Looking among 15 crystals of space group Fmmm for a density of 10.211 g/cm³ within 0.500 g/cm³. Density is calculated for one candidate at a time, with PBEsol in VASP. The candidates, with mean atomic mass as already known:

| candidate | mean atomic mass (u) |
|---|---|
| Ti8Si7Ge | 40.8 |
| TaMoSi | 101.7 |
| Y2Sc4AlGaN8 | 35.4 |
| W2S3O3 | 64.0 |
| Ta2Mo | 152.6 |
| Nb2Mo5 | 95.1 |
| Fe4Co | 56.5 |
| Mn2Fe3 | 55.5 |
| ZnAlPdPt | 98.5 |
| Cr2Pd3Pt3 | 126.1 |
| YSc2AlN4 | 32.7 |
| W2Mo | 154.5 |
| AgRe2 | 160.1 |
| Ti2Nb2CoRu3 | 80.5 |
| In2Sn2IBrO6 | 64.2 |

For crystals of space group Fmmm, earlier results link a higher mean atomic mass mostly to a higher density, which guides the next choice.

ZnAlPdPt first: 11.690 g/cm³.

To bring the result down, Ti2Nb2CoRu3 was tried, having a lower mean atomic mass of 80.5 u. It gives 9.181 g/cm³.

By a straight line through the last two points, the target lies near 87.9 u in mean atomic mass. Nb2Mo5 (95.1 u) is nearest and gives 9.942 g/cm³.

This crystal lies within tolerance of the target, and the search is complete.